To identify a crystal with a surface energy of 2.18 J/m² (tolerance 0.03 J/m²) among 9 films that contain copper, r2SCAN+D4 calculations were run in the unnamed plane-wave code for one candidate at a time. Previously calculated values of the mean nearest-neighbour distance for the candidates are summarised below.

\begin{tabular}{lrrr}
\hline
candidate & crystal structure & film & mean nearest-neighbour distance (Å) \\
\hline
SrCu2O3(100) & Pmmn & 4.0 Å & 1.9327 \\
CaCu2S2(11-20) & P-3m1 & 15.4 Å & 2.4021 \\
Li4CuAgSb2(11-20) & R3m & 6.9 Å & 2.6041 \\
LaCuO2(10-10) & R-3m & 6.7 Å & 1.8799 \\
Ba2Cu2O3(100) & C2/m & 12.9 Å & 1.9781 \\
GaCuO2(10-10) & R-3m & 6.9 Å & 1.8391 \\
Cu2SiS3(110) & Cmc2\_1 & 5.4 Å & 2.1411 \\
In2CuAsSe2(100) & I-4m2 & 8.4 Å & 2.4989 \\
Al3Cu2(11-20) & P-3m1 & 6.1 Å & 2.4707 \\
\hline
\end{tabular}

Candidates were selected using the trend found earlier for films that contain copper: a larger mean nearest-neighbour distance mostly came with a lower surface energy.

The initial candidate, Al3Cu2(11-20), gave a surface energy of 1.30 J/m². The next candidate, Ba2Cu2O3(100), was chosen for its smaller mean nearest-neighbour distance of 1.9781 Å, because the previous value was too low. It gave 0.62 J/m². For Ba2Cu2O3(100), the value moved away from the target in spite of the rule of thumb. Other factors besides the mean nearest-neighbour distance evidently played a role, and further candidates were calculated. The next candidate, GaCuO2(10-10), was chosen for its smaller mean nearest-neighbour distance of 1.8391 Å, because the previous value was too low. It gave 2.16 J/m². This value agreed with the target of 2.18 J/m² within the tolerance, and the crystal was taken as the one sought.